## Minimum direct gap among crystals of space group Cm that contain fluorine

The target is a minimum direct gap of 3.55 eV, within 0.10 eV. The candidates are 9 crystals of space group Cm that contain fluorine. They are calculated one after the other with PBE in VASP.

Earlier calculations give the formation energy for each candidate. The values are listed below.

| candidate | formation energy (eV/atom) |
|---|---|
| KMg2ScF8 | -3.457 |
| Al4As3F3 | -1.543 |
| KScCd2F8 | -2.763 |
| BaMgI2F2 | -2.565 |
| BaMgBr2F2 | -2.798 |
| InTlBi2F8 | -2.188 |
| BaMgCl2F2 | -2.955 |
| KScZn2F8 | -2.844 |
| KScHg2F8 | -2.429 |

Earlier work on crystals of space group Cm that contain fluorine links formation energy to minimum direct gap. A higher formation energy mostly comes with a smaller minimum direct gap. The choice of candidates follows this.

For the first candidate, KMg2ScF8, the minimum direct gap is 5.19 eV. Too high. Next comes KScCd2F8, whose formation energy is higher at -2.763 eV/atom. Its result is 3.59 eV. Its result lies within the tolerance of the target value, 3.55 eV. This crystal is the one sought.